## The pressure at which ZrTiN2 (R-3m) reaches a chosen density

The task was to determine the pressure that brings the density of ZrTiN2 (R-3m) to 6.62 g/cm³ within 0.02 g/cm³. I used PBE in VASP for this. Only the settings 0, 5, 10 and 20 GPa can be run, and no values in between.

The first run, at 0 GPa, gave 6.37 g/cm³. It is known that pressure raises the density. As the value was too low, the next run used 10 GPa, and the result was 6.61 g/cm³. With this result the target is met within the tolerance, after two runs.